# A search over the biaxial strain in the (001) plane for a chosen band gap of ZrHfGe2O8 (I-4)

We determine, through calculations with PBE in VASP, the biaxial strain in the (001) plane at which the band gap of ZrHfGe2O8 (I-4) equals 4.353 eV within 0.020 eV. Only the settings -4.5, -3, -1.5 and 0 % were available for the calculations, and any answer must be drawn from them.

The first run, at 0 %, gives 3.908 eV. With the first run at a limit of the range and its value too low, the search could move in one direction only. It turned next to −3 %, and the result was 4.213 eV.

A linear estimate from the last two runs points to about −4.4 %, so we run at −4.5 %, the closest available setting, and obtain 4.349 eV. That is close enough to the target of 4.353 eV, and the search is complete after three runs.